# Matching a required density of states near the Fermi level within a set of crystals that contain lithium

Target: a density of states near the Fermi level of 0.447 states/eV per atom, within 0.040 states/eV per atom, among 8 crystals that contain lithium. Each candidate is calculated with PBEsol in Elk 10.4.9, one after the other. These calculations start from structures relaxed with another method, r2SCAN. Each candidate's mean atomic mass is available in advance and appears in the table below.

```
candidate    structure  mean atomic mass (u)
LiO           P6_3/mmc                    11
LiLa2Rh2        P4/mbm                    98
LiO          rock salt                    11
LiZnAuSn         F-43m                    97
LiInAuSn         F-43m                   109
LiCdAuSn         F-43m                   109
LiIn              R-3m                    61
LiO        zinc blende                    11
```

Earlier results for crystals that contain lithium show that those with a higher mean atomic mass mostly have a lower density of states near the Fermi level. The search uses this to choose the next candidate.

1. The search starts with LiCdAuSn, which gives 0.263 states/eV per atom.
2. To raise the result, the search moves to a lower mean atomic mass, choosing LiZnAuSn (97 u). Its result is 0.247 states/eV per atom.
3. Contrary to the rule of thumb, LiZnAuSn lies further from the target, which shows that mean atomic mass alone does not decide. The search goes on. Since the value is below the target, a crystal with a lower mean atomic mass is chosen next. This is LiIn, at 61 u, and it gives 0.456 states/eV per atom.

That is within the tolerance, which ends the search with this crystal.